Among 9 crystals of space group C2, a crystal with a band gap of 0.6 eV, within 0.1 eV, was sought. The band gap was calculated for one candidate at a time with LDA in SIESTA 5.4.2. The structures used in these calculations had previously been relaxed with PBE. The mean atomic mass of each candidate, known beforehand, is listed below.

| candidate | mean atomic mass (u) |
|---|---|
| Si2GeSnO8 | 31.3 |
| SrZrNb2O8 | 41.1 |
| SrCaZr2Nb4O16 | 39.1 |
| PdPtF8 | 45.3 |
| HfSi4Ge2SnO16 | 33.8 |
| Na2TaNbO6 | 41.6 |
| ScGaN2 | 35.7 |
| Zr2HfCN2 | 66.8 |
| SrAg4PbO4 | 79.0 |

For crystals of space group C2, earlier results indicate that the band gap tends to be smaller when the mean atomic mass is higher. This was used to select the next candidate.

1. The calculation for Zr2HfCN2, taken first, yields 0.0 eV.
2. Too low. Moving to a lower mean atomic mass, the next candidate is PdPtF8 (45.3 u), which yields 0.5 eV.

This crystal is the one sought, and the search ends after two runs.